The volume per atom of SiO2 (P3_121) as a function of biaxial strain in the (0001) plane: locating a target value

The aim here is to find the biaxial strain in the (0001) plane at which the volume per atom of SiO2 (P3_121) comes to 12.575 Å³, within 0.050 Å³. Each step is a PBEsol calculation run in VASP. Calculations are available only at -3, -2, -1 and 0 %, so the answer has to be one of these settings.

The first run, at 0 %, gives 12.899 Å³. Because stretching a crystal usually gives it more volume and the current value is too high, the search moves to −2 %. The result there is 12.436 Å³. Fitting a straight line to the last two runs puts the target at about −1.4 %. We take −1 %, as close as we can get, and find 12.669 Å³. The results for the adjacent settings −2 % and −1 % straddle 12.575 Å³, and neither is close enough. Of the two, −1 % is nearer, giving 12.669 Å³. Drawing a straight line between the two results, one would expect to reach the target at about −1.4 %.

The runs described above are listed below in the order in which they were carried out.

```
strain (%)  volume per atom (Å³)
0                         12.899
−2                        12.436
−1                        12.669
```